We sought the pressure at which the lattice parameter a of Fe2SeS (P-6m2) reaches 3.3045 Å, within 0.0020 Å, using LDA calculations in SIESTA. Within this study, runs can be made at 0, 2, 4 and 6 GPa and at no other setting.

A first calculation at 2 GPa results in 3.3251 Å.

At this stage the result was too high. It is known that pressure usually shortens the lattice parameters, so 6 GPa was chosen next, giving 3.3053 Å. Since this result is within the tolerance, no further runs were needed. In total, the search took two runs.